## Target density of states near the Fermi level for Y (fcc): search over the thickness of a film with (001) faces

The aim is to find the thickness of a film with (001) faces at which Y (fcc) has a density of states near the Fermi level of 2.05 states/eV per atom, to within 0.04 states/eV per atom. Calculations use r2SCAN in VASP. Only the settings 5, 10, 14.9 and 19.9 Å can be used.

The search begins at 10 Å, which gives 2.23 states/eV per atom. The result exceeds the target. With one point the direction is unknown, so we try 14.9 Å, which gives 2.03 states/eV per atom. This lies within the tolerance. The search stops here, after two runs.